## Crystals that contain aluminium with a prescribed formation energy

Which of the 8 crystals that contain aluminium has a formation energy of -2.87 eV/atom, within 0.10 eV/atom, is found by calculating candidates in turn with LDA in the unnamed plane-wave code.

Earlier calculations give the volume per atom for each candidate, as listed below.

\begin{tabular}{lr}
\hline
candidate & volume per atom (Å³) \\
\hline
LiAlO2 (P6\_3/mmc) & 9.457 \\
Al8Co3Ni4Rh (P4/mmm) & 11.405 \\
Al2InBAs4 (R3m) & 21.254 \\
GaAlAs2 (Cm) & 22.136 \\
TiAl (R-3m) & 15.799 \\
SrHfAl2O6 (I-42m) & 9.765 \\
AlIn3P2N2 (R3m) & 18.178 \\
LaNbAlPbO6 (F-43m) & 11.631 \\
\hline
\end{tabular}

Within crystals that contain aluminium, earlier results show that candidates with a larger volume per atom mostly have a higher formation energy. The next candidate is chosen accordingly.

For GaAlAs2, the first candidate, the calculated formation energy is -0.39 eV/atom. The last result is too high, so the next candidate has a smaller volume per atom: LaNbAlPbO6, with 11.631 Å³. It gives -2.91 eV/atom. This is the crystal that was looked for. The search took two runs.